At which pressure does Li (bcc) attain a volume per atom of 18.41 Å³, within 0.60 Å³? The question was addressed by a series of PBE calculations in the unnamed code. Only the settings -1, 0, 3 and 10 GPa can be used for the runs.

At 0 GPa, the first calculation yielded 20.27 Å³.

It is known that pressure lowers the volume per atom. Because the current value is too high, 3 GPa was chosen next, and it yielded 17.20 Å³. Between 0 GPa and 3 GPa, two adjacent settings, the target of 18.41 Å³ is crossed, but neither result is close enough to it. The nearest value is 17.20 Å³, for 3 GPa. By linear interpolation, the target would be reached at about 1.8 GPa.